Among 12 crystals that contain tantalum, which one reaches a transverse speed of sound of 3.24 km/s, to within 0.05 km/s? Candidates are calculated one by one with PET-OMat-S in UPET. Below, the candidates are listed with their volume per atom, taken from earlier calculations.

```
candidate	structure	volume per atom (Å³)
LiTaO3	cubic perovskite	12.42
Ta3Al3C5	P6_3/mmc	11.29
TaNb4W8Mo	Amm2	16.80
TaNbN	P3m1	13.73
TaAlCoRu	P4mm	14.08
ZrTa2N3	P-6m2	11.46
Ba2TaRuO6	P4/mmm	13.77
TaAl2Pt	I4/mmm	15.95
TiTaCN	Pmm2	10.80
Zr2TaP3	I4/mmm	17.66
Ta3VCr2C6	P3	10.73
ZrTaIr2Si2	Pmn2_1	15.54
```

For crystals that contain tantalum, earlier results suggest that a larger volume per atom mostly goes with a lower transverse speed of sound, and the choice of candidates follows this. TaAl2Pt is calculated first and gives 1.38 km/s. Below target. The next choice is TiTaCN, with a smaller volume per atom of 10.80 Å³, giving 3.70 km/s. A straight line through the last two results puts the target at a volume per atom of about 11.82 Å³. Of those left, ZrTa2N3 comes nearest (11.46 Å³). It gives 3.27 km/s. The search is complete after three runs, since this crystal is the one that was looked for.